Target: a mean nearest-neighbour distance of 3.02 Å, within 0.04 Å. Candidates: 16 crystals that contain scandium. Method: PET-MAD-S 1.6 in UPET 0.3.1, one candidate per run.

For each candidate, the mean atomic mass is known in advance. The table lists it.

| candidate | structure | mean atomic mass (u) |
|---|---|---|
| Sc2AlGaSb4 | P4/mmm | 84.2 |
| ScCd | CsCl type | 78.7 |
| ScInN2 | Pmm2 | 46.9 |
| Sc3GaN4 | Pmm2 | 32.6 |
| Y2Sc5AlN8 | P4/mmm | 33.9 |
| ScCd2 | cubic Laves | 89.9 |
| Sc4In3N7 | R3m | 44.5 |
| CaScGaN2 | R3m | 36.6 |
| YScBN3 | C2/m | 31.1 |
| ScAlGaInN4 | Pm | 39.1 |
| ScIn5N6 | P31m | 58.6 |
| YSc2AlN4 | C2 | 32.7 |
| Sc3Al3Ga2P8 | Cmm2 | 37.7 |
| CsScBrCl2 | P4/mmm | 65.7 |
| ScZn | Fd-3m | 55.2 |
| KNa2ScF6 | Fm-3m | 24.4 |

The choice of the next candidate follows a trend from earlier results for crystals that contain scandium: where the mean atomic mass is higher, the mean nearest-neighbour distance is mostly larger as well. Run 1: Sc2AlGaSb4, with a mean nearest-neighbour distance of 2.91 Å. Since the value is below the target, the search moves to a higher mean atomic mass. ScCd2, at 89.9 u, yields 3.02 Å. With this result inside the tolerance, the crystal is identified and the search is complete after two runs.